At what pressure does the c-axis Drude plasma energy of ZrH2 (I4/mmm) come to 4.09 eV, within 0.02 eV? Calculations with PBEsol in VASP 6.6.1 answer this. The runs are restricted to 0, 4, 8 and 12 GPa.

The first run, at 4 GPa, gives 3.94 eV. The value is too low, and one run does not show which way to go, so 8 GPa is tried next: 4.09 eV. The target of 4.09 eV is thus met within the tolerance.